We sought to identify which of 8 crystals of space group C2 has a band gap of 1.570 eV, to within 0.200 eV, by calculating the band gap of one candidate at a time with PW91 in SIESTA. All calculations were carried out on structures relaxed beforehand with PBEsol. The candidates and their known mean atomic masses are listed in the table below.

```
candidate   mean atomic mass (u)
Hf2GeO6                     58.4
Co3NiCu4                    61.2
Al3Ga2Sb5                   82.9
ZrSi2GeO8                   29.0
Si2GeO6                     25.0
Ga3SbAs2                    80.1
Pb2P2S7                     63.7
MnZnAl4Te8                  89.2
```

The selection relied on a trend seen in earlier results for crystals of space group C2, in which a higher mean atomic mass usually accompanies a smaller band gap. The search started with Si2GeO6, yielding 4.721 eV. With the result above the target, the search moved to Pb2P2S7, whose mean atomic mass is higher at 63.7 u, and obtained 1.667 eV. As the value lies within the tolerance, this is the crystal sought, found after two runs.